### A survey of crystals that contain magnesium for a chosen elastic constant C12

We seek, among 13 crystals that contain magnesium, a crystal whose elastic constant C12 equals 81 GPa to within 3 GPa, calculating the elastic constant C12 of each candidate in turn with the unnamed plane-wave code using PBE. As a starting point, the formation energy of every candidate is available from earlier calculations, and these values are given in the following table.

```
candidate    structure  formation energy (eV/atom)
Mg6Zn2AlN       P4/mmm                      0.1992
Mg3ZnHg2Se6       P3m1                     -0.7957
MgZnO2           P-4m2                     -2.0114
Mg2ZnAg        Heusler                     -0.1588
MgCd2Se2S        I-4m2                     -0.8434
Sr2MgWO6         Fm-3m                     -2.7443
Mg2SiGeO6           R3                     -2.3858
MgZn2O3           P3m1                     -1.8227
LaMgTl           P-62m                     -0.3786
Mg3TeS2           P3m1                     -1.1911
MgZnSe2           P3m1                     -0.9668
MgZnCdTe3         P3m1                     -0.5858
Mg2Zn4Se5S        P3m1                     -0.8876
```

Earlier results for crystals that contain magnesium show that those with a higher formation energy mostly have a lower elastic constant C12, and this trend guided the choice of candidates.

MgZnO2 is taken as the first candidate and yields 59 GPa. Too low a result leads next to Sr2MgWO6, whose formation energy of -2.7443 eV/atom is lower, and the calculation gives 79 GPa. Sr2MgWO6 meets the target with 79 GPa, after two runs.